This section determines the biaxial strain in the (110) plane at which Ti4CoNiCu2 (P4mm) has a mean nearest-neighbour distance of 2.5388 Å, within 0.0010 Å, using PBE in VASP 6.6.1. Runs are restricted to 0, +1.2, +2.4 and +3.6 %, and no intermediate settings can be computed.

Starting at +1.2 %, the calculation yields 2.5468 Å. The result exceeds the target. To find which way to move, a second run is made at +2.4 %, with 2.5388 Å. Since the result falls within the tolerance of the target, the search ends.